We want a crystal with a mean nearest-neighbour distance of 1.873 Å, within 0.030 Å, from a list of 12 crystals that contain titanium. Method: LDA, program: SIESTA, one candidate per run. The mean atomic mass of each candidate is already known:

| candidate | mean atomic mass (u) |
|---|---|
| MgTiO3 (R-3) | 24 |
| Hf2TiNbO8 (Cmm2) | 52 |
| TiSiO4 (I4_1md) | 23 |
| TiNbN2 (R3m) | 42 |
| TiMoTe2Se2 (Pm) | 93 |
| TiSb (NiAs type) | 85 |
| Sr2TiSnO6 (P4/mmm) | 44 |
| Zr2HfTiO8 (P-42m) | 45 |
| TiRuBi2O6 (R3) | 66 |
| TiSnS4 (C2/m) | 49 |
| CdTiO3 (Pnma) | 42 |
| ZrTiSe2S2 (P3m1) | 60 |

Earlier results for crystals that contain titanium show that those with a higher mean atomic mass mostly have a larger mean nearest-neighbour distance, which helps pick the next candidate.

Starting with TiSb: 2.760 Å. The last result is above the target, so the search moves to a lower mean atomic mass. MgTiO3, with 24 u, gives 1.890 Å. That matches 1.873 Å within the tolerance, so this is our crystal.